Films with (110) faces: matching a target ionisation energy

Target: an ionisation energy of 4.75 eV, within 0.10 eV. The candidates are 15 films with (110) faces. Their ionisation energy is calculated one by one with PBEsol in the unnamed code. Earlier calculations supply the mean nearest-neighbour distance. The table gives it for every candidate.

| candidate | crystal structure | film | mean nearest-neighbour distance (Å) |
|---|---|---|---|
| AgCl(110) | rock salt | 9.6 Å | 2.66 |
| Ba4P2O(110) | Cmce | 9.7 Å | 2.75 |
| NbBiO4(110) | Cmc2_1 | 11.3 Å | 1.98 |
| MgZnTe2(110) | I-42d | 6.7 Å | 2.62 |
| ScInN2(110) | P4/mmm | 11.4 Å | 2.23 |
| Sc2Si2O7(110) | C2/m | 5.1 Å | 1.71 |
| Mg2SbN3(110) | Cmc2_1 | 15.4 Å | 1.99 |
| Be5Sn5Sb6As4(110) | – | 11 Å, As at the surface | 2.44 |
| GaP(110) | zinc blende | 13.5 Å | 2.34 |
| BaSrF4(110) | – | 8 Å, Ba at the surface | 2.48 |
| AlP(110) | zinc blende | 9.7 Å | 2.34 |
| Ag2O3(110) | Fdd2 | 12.1 Å | 1.98 |
| Bi2SeO6(110) | Ccce | 8.0 Å | 1.90 |
| YScInN3(110) | I4mm | 4.7 Å | 2.21 |
| GaCuSe2(110) | I-42d | 17.7 Å | 2.37 |

Earlier results for films with (110) faces show a trend. Those with a larger mean nearest-neighbour distance mostly have a lower ionisation energy. This guides the choice. The rule applies only to films with (110) faces.

First candidate: Bi2SeO6(110). The calculation gives 6.60 eV. Too high. The next pick is GaCuSe2(110), whose mean nearest-neighbour distance is larger, at 2.37 Å. The result is 5.03 eV. The last two results suggest, on a straight line, a mean nearest-neighbour distance of about 2.45 Å. The nearest candidate still open is Be5Sn5Sb6As4(110) (2.44 Å). Its result is 4.70 eV. The match is found. The search ends here, after three runs.